We look for a crystal among 10 crystals that contain indium whose mean nearest-neighbour distance is 2.53 Å, to within 0.02 Å. Candidates are calculated one by one with MACE-MPA-0+D3(BJ) in MACE.

Each candidate's mean atomic mass is known in advance and appears in the table below.

<table>
<tr><th>candidate</th><th>mean atomic mass (u)</th></tr>
<tr><td>GaIn5As6 (Pm)</td><td>91.1</td></tr>
<tr><td>Al7InN8 (P3m1)</td><td>26.0</td></tr>
<tr><td>In2IBrO2 (P4mm)</td><td>78.1</td></tr>
<tr><td>ScInO3 (R32)</td><td>41.6</td></tr>
<tr><td>GaIn5P6 (Pm)</td><td>69.1</td></tr>
<tr><td>AlGa2In3As3P3 (P31m)</td><td>69.0</td></tr>
<tr><td>Al5InP6 (Cm)</td><td>36.3</td></tr>
<tr><td>AlInBiAs (Pmm2)</td><td>106.4</td></tr>
<tr><td>InP (wurtzite)</td><td>72.9</td></tr>
<tr><td>In2TeSe (P-3m1)</td><td>109.1</td></tr>
</table>

Among crystals that contain indium, a higher mean atomic mass has mostly gone with a larger mean nearest-neighbour distance in earlier results. We use this to pick the next candidate.

For the first candidate, In2TeSe, the mean nearest-neighbour distance comes out as 2.75 Å.

Since the result exceeds the target, the next choice is In2IBrO2, whose mean atomic mass of 78.1 u is lower. It yields 2.53 Å.

This is the crystal we were looking for, and the search ends here.